Here is the question. At which share of Y replaced by Sc does the Debye temperature of YNiBi (half-Heusler) reach 310.3 K, within 1.0 K? We answer it with PBEsol calculations in VASP. Nothing between the listed points is computed. The available settings are 0, 25, 50, 75 and 100 %.

The first run is at 50 %. It gives 303.3 K.

This falls short. One run cannot show the direction, so we check 75 %. It gives 310.8 K.

That is close enough to the target. The search took two runs.